We have 10 crystals that contain zinc to choose from. We want one with a mean nearest-neighbour distance of 2.4923 Å, give or take 0.0300 Å. Each candidate is calculated in turn with PBE+D3(BJ) in VASP. Here is the mean atomic mass of each candidate. These values are already known.

```
candidate    structure  mean atomic mass (u)
Zn2AsBr            R3m                  71.4
Zn2Cd3Sn3O8       P4mm                  59.5
ZnSn7O8           Pmm2                  64.0
ZnBr2             R-3m                  75.1
ZnCu3O4           I4mm                  40.0
ZnCl2             Ibam                  45.4
MgZnGe4O10        Amm2                  33.8
Zn3In2S6          P3m1                  56.2
ZnBe5O6             Cm                  17.2
ZnBe3O4          I-42m                  19.6
```

To choose, we use what earlier results show for crystals that contain zinc. Those with a higher mean atomic mass mostly have a larger mean nearest-neighbour distance as well. We begin with Zn2Cd3Sn3O8 and get 2.1662 Å. The result is too low. We move to a higher mean atomic mass and take ZnBr2 (75.1 u). It gives 2.6239 Å. Using a straight line through the last two results, we aim for a mean atomic mass near 70.6 u. The best match left is Zn2AsBr, at 71.4 u. It gives 2.4427 Å. After three runs, the search stops here without a match. The results so far, read together with the rule that guided the search, put the wanted mean atomic mass between 71.4 u and 75.1 u. None of the untried candidates falls in that range. The closest result was for Zn2AsBr, at 2.4427 Å.